The goal is the biaxial strain in the (001) plane at which AlGa3O6 (Cm) has a volume per atom of 10.446 Å³, to within 0.030 Å³. Each run uses PET-OMat-S in UPET. Only -1.6, -0.8, 0, +0.8 and +1.6 % are open to calculation.

The first run, at 0 %, gives 10.704 Å³.

Current value: too high. Because stretching a crystal usually gives it more volume, we move to -1.6 %. Result: 10.461 Å³.

The target is 10.446 Å³, and this result lies within the tolerance. We stop here.